Finding the strain along [111] under uniaxial stress that gives PbTe (rock salt) a desired band gap

The aim here is to find the strain along [111] under uniaxial stress at which PbTe (rock salt) has a band gap of 0.342 eV to within 0.020 eV. We address this with SG4 in VASP. Runs are available at 0, +1.2, +2.4 and +3.6 % and at no other settings.

At 0 %, the starting point, the result is 0.604 eV. Because the first run was already at a limit of the range and came out too high, the remaining choices all fall on one side. +1.2 % was next in line and produced 0.502 eV.

The linear estimate based on the last two runs is about +3.1 %. Running at +3.6 %, the nearest setting on offer, gives 0.271 eV. Following a straight line through the two most recent runs, we expect the target around +2.9 %. At +2.4 %, the nearest available setting, we obtain 0.390 eV. None of the settings gives a result within the tolerance. The target, 0.342 eV, falls between the results for +2.4 % and +3.6 %, which sit next to each other in the list. Of these, +2.4 % comes closer, with 0.390 eV, while a straight-line estimate between the two gives about +2.9 %.

For reference, every run discussed so far is collected below in the order it was made.

```
strain (%)	band gap (eV)
0	0.604
1.2	0.502
3.6	0.271
2.4	0.390
```